Using GPAW 26.7.0 with PBE, I determine at which share of In replaced by Ga the bulk modulus of InAs (zinc blende) is 50.11 GPa, to within 0.70 GPa. The protocol allows runs at 0, 25, 50, 75 and 100 % and at no other settings.

I begin with a run at 75 % and obtain 58.51 GPa. Too high so far. Since a single point does not tell me the direction, I run at 25 % as well and obtain 52.35 GPa.

A straight line through the last two runs reaches the target at about 7 %. The nearest available setting is 0 %, which gives 49.74 GPa. This is close enough to 50.11 GPa, so no further run is needed.